A search was made for the share of P replaced by As at which the band gap of InP (zinc blende) equals 0.65 eV to within 0.05 eV, using PBEsol+D3 as implemented in SIESTA. Only the settings 0, 25, 50 and 100 % can be examined, as the runs are restricted to these values.

The search begins at 25 %, where the value is 0.51 eV. Since the value falls short of the target and one run gives no indication of direction, the next calculation is placed at 0 %, yielding 0.77 eV. The neighbouring settings 0 % and 25 % enclose the target of 0.65 eV, yet both results miss it by more than the tolerance. The best available choice is therefore 0 %, which gives 0.77 eV. A straight line between the two results meets the target near 12 %.